Search over 12 crystals of space group C2/m for a formation energy of -0.6890 eV/atom, within 0.0800 eV/atom. One r2SCAN+D3(BJ) calculation per candidate, run in the unnamed code. The table lists the volume per atom of each candidate, taken from earlier calculations.

\begin{tabular}{lr}
\hline
candidate & volume per atom (Å³) \\
\hline
YIn4N5 & 12.9 \\
Al2Ga2SiO8 & 10.0 \\
Al2Se5 & 24.9 \\
Sn3Se4S2 & 25.3 \\
Ga2Se5 & 24.9 \\
Si3CO8 & 7.5 \\
TiSn2Se2S4 & 23.0 \\
Nb2PdSe2S4 & 20.1 \\
MgP2O6 & 11.0 \\
MgSb2O6 & 12.2 \\
Sc4InN5 & 11.5 \\
MgAs2O6 & 12.0 \\
\hline
\end{tabular}

Earlier results for crystals of space group C2/m show that those with a larger volume per atom mostly have a higher formation energy. This guides the choice of the next candidate.

1. Al2Ga2SiO8 is calculated first and gives -2.7343 eV/atom.
2. Too low, so a crystal with a larger volume per atom is next: Sn3Se4S2 (volume per atom 25.3 Å³). It gives -0.4921 eV/atom.
3. Above target. Next is TiSn2Se2S4, with a smaller volume per atom of 23.0 Å³: -0.7978 eV/atom.
4. To bring the value up, Al2Se5 is chosen for its larger volume per atom (24.9 Å³). Result: -0.6744 eV/atom.

This crystal meets the target within the tolerance. The search stops here.